This search targets a density of 15.62 g/cm³ (within 0.01 g/cm³) for AgPt (WC type) by varying the strain along [0001] under uniaxial stress. All runs use r2SCAN in VASP. For this question I was limited to 0, +0.75, +1.5 and +2.25 %.

I start at +1.5 % and obtain 15.50 g/cm³. At this point my result was too low. It is known that stretching a crystal usually lowers its density, so the next setting I chose was +0.75 %, and it yielded 15.56 g/cm³.

From a linear estimate based on the last two runs, I expect the target near 0.00 %. I run the closest available setting, 0 %, and obtain 15.62 g/cm³. This is close enough to 15.62 g/cm³ to meet the tolerance, and I stopped there.